The band gap of 15 crystals of three elements is calculated one candidate at a time, with r2SCANh in VASP, until one comes within 0.20 eV of 4.69 eV. The structures used here had been relaxed previously with a separate method, r2SCAN. The candidates and their known mean atomic mass are listed below.

| candidate | structure | mean atomic mass (u) |
|---|---|---|
| AlBN2 | P3m1 | 16.45 |
| Au4GePb | I-4m2 | 177.95 |
| ZrVF6 | Fm-3m | 32.02 |
| Hg2SeS | P3m1 | 128.05 |
| Ge2PbS3 | Immm | 74.77 |
| ScAlN2 | P3m1 | 24.99 |
| AgBSe2 | I-42d | 69.16 |
| VCu3O4 | I-42m | 38.20 |
| Ge2PbTe3 | Immm | 122.54 |
| ScInN2 | P4/mmm | 46.95 |
| TlAgTe | Pnma | 146.62 |
| La2Si2O7 | C2/m | 40.54 |
| BeSeO4 | I-4 | 25.33 |
| TaVO5 | P2_1/m | 44.56 |
| TiPdSn | half-Heusler | 91.00 |

Among crystals of three elements, earlier calculations indicate that those with a higher mean atomic mass generally have a smaller band gap, and the selection was made on this basis.

For the first candidate, TlAgTe, the band gap comes out as 1.31 eV.

The value falls short of the target. The next candidate therefore has a lower mean atomic mass: AgBSe2, at 69.16 u, which gives 2.69 eV.

Since the result is too low, ScAlN2 is chosen next for its lower mean atomic mass of 24.99 u. Its calculated value is 3.94 eV.

This result is too low, so a crystal with a lower mean atomic mass is taken next: AlBN2, with 16.45 u. It gives 5.60 eV.

The search ended without a result. On the evidence of the computed values and the rule that guided the selection, the sought crystal would have a mean atomic mass between 16.45 u and 24.99 u, but none of the remaining untried candidates falls within that range. The closest value obtained was that of ScAlN2, at 3.94 eV.